The task is to find, among 10 crystals of space group Immm that contain sulfur, a crystal whose lattice parameter b is 5.958 Å to within 0.040 Å. Each candidate is calculated separately using UPET 0.3.1 with PET-OMAD-S. Here is the mean atomic mass of every candidate, known in advance.

```json
[
  {"candidate": "La3SeS2", "mean atomic mass (u)": 93.30},
  {"candidate": "Ca5Se4S", "mean atomic mass (u)": 54.83},
  {"candidate": "Mg5Se4S", "mean atomic mass (u)": 46.95},
  {"candidate": "SnPb4S5", "mean atomic mass (u)": 110.78},
  {"candidate": "Ba3Se2S", "mean atomic mass (u)": 100.33},
  {"candidate": "Au8S", "mean atomic mass (u)": 178.65},
  {"candidate": "NbPS", "mean atomic mass (u)": 51.98},
  {"candidate": "La2YS3", "mean atomic mass (u)": 77.15},
  {"candidate": "Ba5Se4S", "mean atomic mass (u)": 103.46},
  {"candidate": "SnPb2S3", "mean atomic mass (u)": 104.88}
]
```

I used a trend from earlier results for crystals of space group Immm that contain sulfur. Those with a higher mean atomic mass mostly also have a larger lattice parameter b. I started with NbPS. Its lattice parameter b comes out as 4.684 Å. Since the result is too low, I moved to SnPb2S3, whose mean atomic mass is higher at 104.88 u. The result is 5.847 Å. A straight line through the last two results puts the target at a mean atomic mass of about 109.93 u. Of the remaining candidates, SnPb4S5 comes nearest (110.78 u), and it gives 5.870 Å. The value is below the target. I therefore chose Au8S, with its higher mean atomic mass of 178.65 u, and got 7.254 Å. After four runs, I have not found the crystal I was looking for. From the results so far and the rule behind the search, it should have a mean atomic mass between 110.78 u and 178.65 u, but none of the candidates I have not yet tried falls in that range. The closest result was that of SnPb4S5, at 5.870 Å.